**Finding the biaxial strain in the (001) plane at which Ge2TeS (Pm) reaches a target density**

To determine at which biaxial strain in the (001) plane the density of Ge2TeS (Pm) comes to 5.120 g/cm³ (within 0.010 g/cm³), we performed a series of PBEsol calculations with GPAW 26.7.0. Runs can be carried out only at -1, 0, +1 and +2 %, with no intermediate settings.

A first calculation at 0 % gives a value of 5.309 g/cm³. With the current value too high, the choice of the next setting follows from the fact that stretching a crystal usually lowers its density. Accordingly, +1 % is calculated next and yields 5.210 g/cm³. From a straight line through the last two points, the target should lie at roughly +1.9 %. The run at +2 %, the nearest setting available, yields 5.113 g/cm³. Since this is within the tolerance, the search is complete after three runs.